We have 11 crystals that contain aluminium and want the one whose minimum direct gap is 1.494 eV, give or take 0.080 eV. Using PBEsol in VASP 6.6.1, we compute the minimum direct gap candidate by candidate. From earlier calculations we already know the volume per atom of each candidate:

| candidate | volume per atom (Å³) |
|---|---|
| Zn2AlAuTe4 (I-42m) | 28.707 |
| Sc2Al2InN5 (I4/mmm) | 10.509 |
| Al3Ga2SbAs4 (I-4m2) | 24.065 |
| Al3GaP4 (Amm2) | 20.388 |
| Sc3Al2GaN6 (R3) | 12.434 |
| ScAl2InN4 (P-42m) | 12.498 |
| TaAl2PO8 (P2) | 9.039 |
| AlGa4As4P (I-4m2) | 22.209 |
| Al2AgAsSe2 (I-4m2) | 23.756 |
| Sc2Al3InN6 (Amm2) | 10.144 |
| AlGaInP3 (C222_1) | 21.870 |

We can use a trend from earlier results. For crystals that contain aluminium, the minimum direct gap is mostly smaller where the volume per atom is larger.

We begin with Al3Ga2SbAs4, which gives 0.840 eV. Below the target, so we choose Al3GaP4, whose volume per atom of 20.388 Å³ is smaller, and obtain 1.464 eV. This crystal meets the target, and we stop after two runs.